# Searching crystals that contain nickel for a target Fermi velocity

The goal is a Fermi velocity of 2.27 ×10⁵ m/s, within 0.10 ×10⁵ m/s, among 10 crystals that contain nickel. We calculate candidates one by one with PBEsol in VASP 6.6.1.

Previous calculations supply the mean nearest-neighbour distance for all candidates. We list them here.

<table>
<tr><th>candidate</th><th>mean nearest-neighbour distance (Å)</th></tr>
<tr><td>CoNi2Pd (R3m)</td><td>2.464</td></tr>
<tr><td>FeNi3 (P4/mmm)</td><td>2.456</td></tr>
<tr><td>VNi3 (I4/mmm)</td><td>2.460</td></tr>
<tr><td>MnNiPdGe (F-43m)</td><td>2.573</td></tr>
<tr><td>MnNiPd2 (Pmm2)</td><td>2.572</td></tr>
<tr><td>MnFeCoNi (P2/m)</td><td>2.440</td></tr>
<tr><td>AlNiPt (I4mm)</td><td>2.475</td></tr>
<tr><td>InNiAuSn (P3m1)</td><td>2.612</td></tr>
<tr><td>Co3Ni (I4/mmm)</td><td>2.443</td></tr>
<tr><td>Fe2NiCu (R-3m)</td><td>2.478</td></tr>
</table>

The choice of candidates follows earlier results for crystals that contain nickel, in which those with a larger mean nearest-neighbour distance mostly show a higher Fermi velocity.

We begin with Co3Ni and obtain a Fermi velocity of 3.05 ×10⁵ m/s.

This is too high, so we move to a crystal with a smaller mean nearest-neighbour distance: MnFeCoNi, with 2.440 Å. It gives 2.36 ×10⁵ m/s.

So this crystal is the one we look for, found after two runs.